From 15 crystals of three elements, find one with an effective electron mass of 0.605 mₑ, to within 0.030 mₑ. Candidates are calculated singly with PBE in CP2K.

From earlier calculations, the candidates have the band gaps shown in the table.

```
candidate  structure  band gap (eV)
YGaO3           C2/m           3.13
HfWO5         Pmn2_1           1.07
NaAg4I5         C2/m           1.29
HfSn3O8         C2/m           1.39
Na8SO3         Pm-3m           1.73
Zn5Te3Se2        R3m           0.47
TaNO          P2_1/c           1.97
MgCd7Se8        P3m1           0.63
SnSiO4          F222           2.66
SrPbF4          R-3m           4.56
LiAgCl2       Pmn2_1           2.32
CsRbAu2       P4/mmm           0.73
Rb2PtI6        Fm-3m           0.45
ZrSiO4        P2_1/m           4.07
Al5Bi2Sb3        R3m           0.45
```

Guide for the choice: in earlier results for crystals of three elements, the effective electron mass is mostly larger where the band gap is larger.

For NaAg4I5, the first candidate, the calculation gives 0.175 mₑ.

Too low. Next is SnSiO4, chosen for its larger band gap of 2.66 eV, and it gives 0.598 mₑ.

The calculation for SnSiO4 gives 0.598 mₑ, which meets the target. In total, two runs were made.